Among 14 crystals of space group I4_1/amd that contain oxygen, one with a band gap of 1.5 eV within 0.2 eV is the goal. We compute the band gap candidate by candidate with PBEsol in the unnamed code. The table below collects the formation energy of every candidate, taken from earlier calculations.

| candidate | formation energy (eV/atom) |
|---|---|
| TaBO4 | −2.7948 |
| BSbO4 | −1.7186 |
| HfO2 | −3.5260 |
| TiO2 | −3.1352 |
| Sc2O | −2.0902 |
| Li2ZnO4 | −0.5790 |
| MgCr2O4 | −2.2427 |
| ZrGeO4 | −2.6165 |
| ZrO2 | −3.4723 |
| YPO4 | −3.1248 |
| BaAg2O2 | −1.1638 |
| CaO2 | −1.2981 |
| HfSiO4 | −3.2473 |
| ThO2 | −3.7018 |

For crystals of space group I4_1/amd that contain oxygen, earlier results link a higher formation energy to a smaller band gap in most cases, and the search relies on this link.

1. A calculation for TaBO4, the first candidate, yields 3.6 eV.
2. To bring the result down, the next candidate is BSbO4, whose formation energy of −1.7186 eV/atom is higher. It gives 1.5 eV.

The search ends with BSbO4, whose value of 1.5 eV meets the target after two runs.